At what biaxial strain in the (0001) plane is the in-plane stress of Pb3Se2S (P-3m1) equal to 0.39 GPa, within 0.09 GPa? We settle this with PET-MAD-S 1.6 calculations in UPET. In this set of calculations, runs are possible at -1.5, -0.75, +0.75 and +1.5 % and nowhere in between.

The first run, at +1.5 %, gives 0.90 GPa. The current value is too high. From physics, more stretching needs more tensile stress, so the search moves on to -0.75 %. The result is -0.47 GPa. Going by a straight line through the two latest runs, the target sits at about +0.66 %. We run at +0.75 % and obtain 0.45 GPa. That is within the tolerance, so the search ends here after three runs.